**Picking a candidate from crystals of space group I4mm with a given formation energy**

To find which of 11 crystals of space group I4mm has a formation energy of -0.7930 eV/atom within 0.0600 eV/atom, I calculated the formation energy for one candidate at a time with PBEsol in VASP.

Previous calculations have already provided the mean nearest-neighbour distance of all candidates, as shown here:

```
candidate   mean nearest-neighbour distance (Å)
Ti3W4                                      2.65
TiAlCo                                     2.48
CdCu2SnO4                                  2.05
Hg4PbSe2S3                                 2.68
Ni6SiS2                                    2.25
CuAgRu                                     2.61
LaLuMgSe4                                  2.60
GaAgSn                                     2.89
Pd3W2MoSi3                                 2.62
Y2Sc4GaN7                                  2.17
ScIrSi3                                    2.44
```

Among crystals of space group I4mm, a larger mean nearest-neighbour distance has mostly gone together with a higher formation energy in earlier results, and we can use that to pick candidates.

Starting with Ti3W4, the result is 0.2189 eV/atom. To bring the value down, the next candidate needs a smaller mean nearest-neighbour distance. That is Ni6SiS2, with 2.25 Å, which gives -0.4649 eV/atom. A linear estimate from the last two results suggests a mean nearest-neighbour distance of about 2.06 Å. Among those left, CdCu2SnO4 is closest with 2.05 Å. Its result is -0.7820 eV/atom. So this crystal is the one, found after three runs.